# Solution: the uniaxial strain along z needed for a given pressure of C (diamond)

Problem: find the uniaxial strain along z for which the pressure of C (diamond) is 4.5 GPa, within 1.0 GPa. Method: calculations with LDA, carried out in the unnamed code. The available settings are -3, -2.5, -2, -1.5, -1, +0.5, +1.5, +2, +2.5 and +3 %, and no other values can be run.

A first run is made at +0.5 %, and it gives −2.3 GPa. The value so far is too low. Since stretching a crystal lowers the pressure in it, the next setting to try is −3 %, which gives 15.0 GPa.

The linear estimate from the last two runs is about −0.88 %. The closest setting we can use is −1 %, and there the result is 4.8 GPa. This meets the target of 4.5 GPa within the tolerance, and the search ends.